Searching among films with (001) faces for a wanted electron affinity

Which of 16 films with (001) faces has an electron affinity of 1.142 eV, within 0.200 eV? We calculate the electron affinity one candidate at a time with HSEsol in VASP 6.6.1. The geometries were taken from an earlier relaxation with PBEsol.

The candidates and their band gap, as found in earlier calculations, are these:

```
candidate      crystal structure                     film  band gap (eV)
LiCl(001)              rock salt                    5.1 Å            7.0
HfTiO4(001)                 P2/c                    5.0 Å            4.5
Mg4Sb2O(001)              I4/mmm                   21.6 Å            0.3
SnSO(001)                  P2_13                    8.6 Å            1.6
Sr3Zn2S5(001)                  –  15 Å, Zn at the surface            1.0
InI(001)                       –  12 Å, In at the surface            2.0
SiGe(001)                   Pmma          5.5 Å, H-capped            2.7
TaAlTeO3(001)                  –  10 Å, Te at the surface            0.6
SnF2(001)             P2_12_12_1                   16.3 Å            4.3
Sr2TiO4(001)              I4/mmm                    6.3 Å            3.4
HfGeO4(001)                 P2/c                    7.4 Å            4.3
Sr3Cd2S5(001)                  –  15 Å, Cd at the surface            1.2
SrInP(001)                     –   9 Å, In at the surface            0.6
TiO2(001)               P4_2/mnm                    4.4 Å            2.9
BaH2(001)                   Pnma                    3.9 Å            3.3
PbTe(001)              rock salt                   16.1 Å            1.1
```

Earlier results for films with (001) faces show that those with a larger band gap mostly have a smaller electron affinity. We use this to guide the choice. For Mg4Sb2O(001), the first crystal calculated, the electron affinity is 4.357 eV. The last value is too high. A larger band gap points to SnF2(001), at 4.3 eV, which gives 2.067 eV. The value is above the target. A larger band gap is therefore sought, and HfTiO4(001) (4.5 eV) is calculated next, giving 2.666 eV. The rule of thumb fails for HfTiO4(001), whose result moved away from the target. The band gap alone does not settle it, so we keep going. A larger band gap should lower the result, so we calculate LiCl(001), with 7.0 eV, and find 1.101 eV. That matches the target within the tolerance. This crystal is the one we were looking for.